Among 11 crystals that contain chlorine, we are looking for a band gap of 4.56 eV, within 0.10 eV, calculating one candidate after another with rev-vdW-DF2 in CP2K. We already have the formation energy for all candidates from earlier work, as follows.

```
candidate      structure  formation energy (eV/atom)
Hf2SeSCl4         P4/mmm                     −1.4898
CsSnCl3             Pnma                     −1.6569
Cs2BaSnBr2Cl4     I4/mmm                     −1.9622
CsAg2Cl3            Cmcm                     −1.1033
CsSrBrCl2           P4mm                     −2.4279
NbAlAs2Cl2          P2/m                     −0.5661
Rb2LuTlCl6        P4/mmm                     −1.9431
Sr2Sn2As3Cl3          Cm                     −1.1241
Ru2BrCl5            Amm2                     −0.7064
Rb2ScTlCl6        P4/mmm                     −1.8776
NbBiCl              P3m1                     −0.4772
```

Previous calculations on crystals that contain chlorine show a pattern: where the formation energy is higher, the band gap is mostly smaller. This steers our choice.

The search opens with Hf2SeSCl4. Its band gap is 0.80 eV. Since we fell short, the next candidate is CsSrBrCl2, whose formation energy is lower at −2.4279 eV/atom. It comes out at 4.50 eV. The search ends with CsSrBrCl2, whose result of 4.50 eV meets the target. In all, it needed two runs.